## Finding a crystal with a given effective electron mass among crystals of four elements

Among 14 crystals of four elements, one with an effective electron mass of 0.62 mₑ, within 0.02 mₑ, was to be found. Candidates were calculated one at a time with LDA in VASP 6.6.1.

The band gap of each candidate is known from earlier calculations and is listed below.

| candidate | structure | band gap (eV) |
|---|---|---|
| HfTiSn2O6 | Fm-3m | 1.72 |
| K4IBrCl2 | P2/m | 3.84 |
| Ba4Zr3PbO12 | Im-3m | 2.52 |
| CsPbBr2F | P4/mmm | 1.45 |
| BaSrZr2O6 | Imm2 | 3.52 |
| ZnAlInS4 | I-4 | 2.17 |
| Mg2ZnCd3O6 | Cm | 0.60 |
| KLaTi2O6 | Pmm2 | 1.82 |
| Al3InSb2As2 | Fmm2 | 0.47 |
| Cd4Te2SeS | Pmm2 | 0.36 |
| Ba4ZrSnO8 | C2/m | 3.35 |
| Mg2ZrGeO6 | R3 | 4.19 |
| Ba3NaBiO6 | R-3c | 2.06 |
| ZrGe2SnO6 | P4/mmm | 1.59 |

The candidates were chosen with the help of earlier results for crystals of four elements, in which a larger band gap mostly goes together with a larger effective electron mass.

1. The search was started with HfTiSn2O6, which gave 0.24 mₑ.
2. Too low, so the search moved to a larger band gap, choosing Mg2ZrGeO6 at 4.19 eV. It gave 0.61 mₑ.

This lies within the tolerance, and the search was stopped after two runs, with this crystal as the result.